Choosing among crystals that contain platinum by maximum atomic spin moment

In this exercise, the maximum atomic spin moment of 10 crystals that contain platinum is calculated one candidate at a time, using LDA in Quantum ESPRESSO 7.5, until one comes within 0.1 μB of 2.0 μB.

Earlier calculations give the mean nearest-neighbour distance of each candidate, as listed in the table below.

\begin{tabular}{lrr}
\hline
candidate & structure & mean nearest-neighbour distance (Å) \\
\hline
Ni3Pt & Cu3Au type & 2.52 \\
Co3Ni3Pt2 & P4mm & 2.51 \\
FePt & P4/mmm & 2.62 \\
FePt & CsCl type & 2.58 \\
Ni6Pt & C2/m & 2.42 \\
NiPt & WC type & 2.58 \\
Fe7Pt & Im-3m & 2.46 \\
CoNi6Pt7 & C2/m & 2.57 \\
Co3Ni3Pt2 & P-4m2 & 2.51 \\
NiPt2 & fluorite & 2.44 \\
\hline
\end{tabular}

For crystals that contain platinum, previous calculations suggest that the mean nearest-neighbour distance and the maximum atomic spin moment tend to rise together. We choose the next candidate on that basis. For Ni6Pt, the first candidate, the calculated maximum atomic spin moment is 0.7 μB. Since the value is too low, we try Ni3Pt, whose mean nearest-neighbour distance is larger at 2.52 Å. The result is 0.6 μB. The result for Ni3Pt moved away from the target, against the rule of thumb, so the mean nearest-neighbour distance is not all that matters. The search continues. Since the value is too low, we try FePt (P4/mmm), whose mean nearest-neighbour distance is larger at 2.62 Å. The result is 2.7 μB. Since the value is too high, we try CoNi6Pt7, whose mean nearest-neighbour distance is smaller at 2.57 Å. The result is 1.9 μB. That is within the tolerance, so the search ends here after four runs.